This section describes a search among 12 crystals of space group P2 for a formation energy of -0.65 eV/atom, within a tolerance of 0.02 eV/atom. Each candidate was calculated in turn with PET-OMAD-S as implemented in UPET. The table below gives the mean nearest-neighbour distance for each candidate, as obtained in earlier calculations.

```
candidate    mean nearest-neighbour distance (Å)
TiNbWSi6                                  2.5291
ZrTiTaSi6                                 2.5695
Ta3Mo3C4N2                                2.1905
ZrTiWSi6                                  2.5513
ZnPb5SeS5                                 2.6542
ZnCd5SeS5                                 2.4537
In7Cu2Ag2Au                               2.7757
Ti3WSi5Ge3                                2.5452
Zr3WSi5Ge3                                2.6400
Ge5Sn3Sb4                                 2.8577
WMoSi4                                    2.5543
ZrTaWMoSi8                                2.5464
```

The choice is guided by earlier results for crystals of space group P2: those with a larger mean nearest-neighbour distance mostly also have a higher formation energy.

Starting with TiNbWSi6, we obtain a formation energy of -0.58 eV/atom. This is above the target, so we turned to ZnCd5SeS5, whose mean nearest-neighbour distance of 2.4537 Å is smaller. Its result is -0.65 eV/atom. This crystal satisfies the target of -0.65 eV/atom, which ends the search.